The question here is at which biaxial strain in the (0001) plane the volume per atom of HgCdTe2 (P3m1) reaches 35.3 Å³, to within 0.1 Å³. We answer it with PBEsol calculations in VASP 6.6.1. The runs are restricted to -2, -1, 0, +1 and +2 %. No other settings can be used.

At 0 %, the first value obtained is 34.5 Å³.

The value so far is too low. Since stretching a crystal usually gives it more volume, the next run moves to +2 %, which gives 35.3 Å³.

That is within the tolerance, and the search is complete.